## Finding the biaxial strain in the (001) plane that sets the density of Pt2SiGe (P2_1/m)

This search finds the biaxial strain in the (001) plane for which the density of Pt2SiGe (P2_1/m) equals 12.979 g/cm³ within 0.009 g/cm³. Calculations: PBEsol, VASP. The search is limited to -0.5, 0, +0.5 and +1 %. Runs at other settings are not possible.

First run: 0 %, giving 13.100 g/cm³. The value so far is too high. Since stretching a crystal usually lowers its density, the next setting is +0.5 %. It gives 13.037 g/cm³.

The linear estimate is about +0.96 %. We use +1 %, the nearest setting, and obtain 12.976 g/cm³. That is close enough to 12.979 g/cm³. The search stops after three runs.